Our goal here is a mean nearest-neighbour distance of 2.1760 Å for Hf2WMo3N6 (P3m1), within 0.0010 Å. We vary the biaxial strain in the (0001) plane and calculate each setting with PBEsol in VASP. Here the calculations cover -2.25, -1.5, -0.75 and 0 % and no other settings.

Our first try is at -1.5 %, and it comes out at 2.1700 Å. Right now we are too low. Here the physics helps: stretching a crystal usually moves its atoms apart. That points us to -0.75 %, which gives 2.1767 Å. Close enough: the result sits within the tolerance, so the search ends here. Reading between the runs, we'd reach exactly 2.1760 Å at about -0.828 %.